Finding the biaxial strain in the (001) plane that gives CoPdSi2 (P2_1) a chosen density

For CoPdSi2 (P2_1), we look for the biaxial strain in the (001) plane at which the density equals 7.270 g/cm³ within 0.007 g/cm³. Each run uses PET-OMat-S in UPET. Our calculations admit no settings other than -1.6, -0.8, 0, +0.8 and +1.6 %.

We start the search at -1.6 %, which gives 7.366 g/cm³. The value so far is too high. Since stretching a crystal usually lowers its density, the next run moves to -0.8 %, which gives 7.342 g/cm³. Drawing a straight line through the last two results, we expect the target at about +1.60 %. The nearest setting we can use is +1.6 %, which yields 7.222 g/cm³. From a linear estimate through the last two points, the target lies at about +0.64 %. At +0.8 %, the closest available setting, the calculation gives 7.268 g/cm³. After four runs, the setting +0.8 % yields 7.268 g/cm³ and so meets the target.

All runs from the preceding discussion appear in the table below in the order of their execution.

```
strain (%)  density (g/cm³)
-1.6                  7.366
-0.8                  7.342
1.6                   7.222
0.8                   7.268
```